**Determination of the thickness of a hydrogen-capped film with (110) faces that sets the band gap of SiGe (zinc blende)**

Target: a band gap of 1.24 eV for SiGe (zinc blende), within 0.05 eV. Parameter: thickness of a hydrogen-capped film with (110) faces. Method: PBE in CP2K. Permitted settings for the runs: 3.9, 5.9, 7.9 and 9.8 Å.

The first run, at 3.9 Å, gives 2.27 eV. Starting from an end setting gave a result that is too high. The search therefore proceeds in the one direction left open, to 5.9 Å, where the result is 1.67 eV.

The result moved toward the target without reaching it, so the setting is taken further to 9.8 Å, giving 1.24 eV. This is within the tolerance, and the search ends.